Screening crystals that contain copper by band gap

We search 11 crystals that contain copper for one with a band gap of 1.7 eV, within 0.1 eV. Each candidate is calculated in turn with r2SCANh in VASP. The structures used here come from an earlier relaxation with r2SCAN.

The known mean atomic mass of each candidate is given in the following table.

```
candidate,structure,mean atomic mass (u)
Cu4Hg2GeSnSe8,Amm2,92.4
Cu2HgGeTe4,I-42m,113.8
YCuS2,P-4m2,54.1
Ga2CuAsS2,I-4m2,57.0
ScCuS2,P-4m2,43.2
RbKInCuCl6,F-43m,51.6
CuInS2,P-4m2,60.6
CuInS2,I-42d,60.6
MnCuO2,P-1,37.6
Ga2CuPS2,I-4m2,49.7
In2CuAgTe2Se2,C2,101.8
```

Earlier work on crystals that contain copper shows that their band gaps mostly fall as their mean atomic masses grow, so the mean atomic mass of a candidate is a fair guide to its band gap.

First we calculate Cu2HgGeTe4 and obtain 0.3 eV. Too low, so we pick a lower mean atomic mass. For CuInS2 (P-4m2), with 60.6 u, we get 1.0 eV. Since the value is too low, we move to MnCuO2, which has a lower mean atomic mass (37.6 u). The result is 1.7 eV. This crystal is the one we were looking for.